We look among 16 crystals of two elements for one with an effective electron mass of 0.261 mₑ, within 0.020 mₑ. The effective electron mass is calculated for one candidate at a time, with GLLB-SC in GPAW 26.7.0. All geometries had been optimized with PBE before this work. Known values of band gap from earlier calculations:

| candidate | band gap (eV) |
|---|---|
| GeO2 (P4_12_12) | 6.082 |
| SiO2 (C2) | 10.175 |
| Si3N4 (Fd-3m) | 5.790 |
| Hf3N4 (Fd-3m) | 2.503 |
| Al4C3 (R-3m) | 2.692 |
| SiC (zinc blende) | 2.536 |
| HgSe (P3_221) | 2.006 |
| AlN (wurtzite) | 6.248 |
| Si3Ge2 (Cm) | 0.885 |
| MgS (rock salt) | 5.369 |
| SiGe (zinc blende) | 1.028 |
| Sn3N4 (I-43d) | 0.981 |
| WO3 (P6/mmm) | 2.111 |
| SrO (rock salt) | 6.998 |
| AgBr (rock salt) | 1.867 |
| Al2O3 (R-3c) | 9.238 |

The choice follows a trend from earlier results for crystals of two elements: where the band gap is larger, the effective electron mass is mostly larger.

1. We start with WO3. It gives 0.398 mₑ.
2. This is too high, so a crystal with a smaller band gap is next: Si3Ge2, with 0.885 eV. It gives 0.238 mₑ.
3. By a straight line through the last two points, the target lies near a band gap of 1.061 eV. We take SiGe, with 1.028 eV, and obtain 0.273 mₑ.

This crystal is the one sought, and the search stops.